This search looks among 14 crystals that contain fluorine for one whose minimum direct gap equals 6.28 eV, within 0.20 eV. Candidates are calculated one after the other with r2SCAN in VASP.

Each candidate's mean atomic mass is already known. The table below lists these values.

| candidate | mean atomic mass (u) |
|---|---|
| La2Y2N3F3 (Pm) | 55.5 |
| CaMgF4 (P4/mmm) | 23.4 |
| CsAsF6 (R-3) | 40.2 |
| NaAgF2 (P3m1) | 42.2 |
| Li5Cl2F3 (R-3m) | 16.3 |
| KScF4 (I-4m2) | 26.7 |
| CaF2 (Pmc2_1) | 26.0 |
| RbSbF6 (R-3) | 40.2 |
| KMgCO3F (P-6m2) | 20.3 |
| BaMgI2F2 (Cm) | 75.6 |
| Na3TeF (Pm-3m) | 43.1 |
| RbKCd2F6 (Fm-3m) | 46.3 |
| Ba2NF (P-3m1) | 76.9 |
| KNaBeF4 (P6_3) | 21.0 |

Previous results for crystals that contain fluorine point to a common trend, in which candidates with a higher mean atomic mass mostly have a smaller minimum direct gap. This trend is used to pick the next candidate.

Starting with KNaBeF4, the calculated minimum direct gap is 7.10 eV. The last result exceeds the target, so KScF4 is calculated next, with a higher mean atomic mass of 26.7 u. It gives 6.46 eV. The search is complete after two runs, because this crystal matches the target within the tolerance.